**Locating a target minimum direct gap within crystals that contain silicon**

Objective: identify which of 10 crystals that contain silicon has a minimum direct gap of 0.6 eV, within 0.1 eV. The minimum direct gap is calculated for one candidate at a time with r2SCAN in GPAW.

Earlier calculations give the following values of volume per atom for the candidates.

| candidate | volume per atom (Å³) |
|---|---|
| Si3Bi4 (P-43m) | 31.311 |
| Si3Ge (P-4m2) | 20.822 |
| BSi2As (I-42d) | 16.276 |
| Hf2SiGeO8 (C2/m) | 10.582 |
| Li2CdSiS4 (I-42m) | 20.594 |
| ZrSi3O8 (C2/m) | 8.975 |
| RuSi (P2_13) | 13.105 |
| Si7Pb (I-42m) | 22.090 |
| MgSiO3 (R-3) | 8.831 |
| SiGe (C2/c) | 21.465 |

For crystals that contain silicon, earlier results indicate that volume per atom and minimum direct gap mostly move in opposite directions: a larger volume per atom goes with a smaller minimum direct gap. This relation is used to select candidates.

Starting with Li2CdSiS4, the calculation yields a minimum direct gap of 3.3 eV. To lower the result, Si3Bi4 is chosen, whose volume per atom is larger (31.311 Å³). Its value is 0.4 eV. Since the value falls short of the target, the search moves to a smaller volume per atom. SiGe, at 21.465 Å³, gives 0.9 eV. Since the value exceeds the target, the search moves to a larger volume per atom. Si7Pb, at 22.090 Å³, gives 0.6 eV. This is the crystal that was looked for. No further candidates are examined.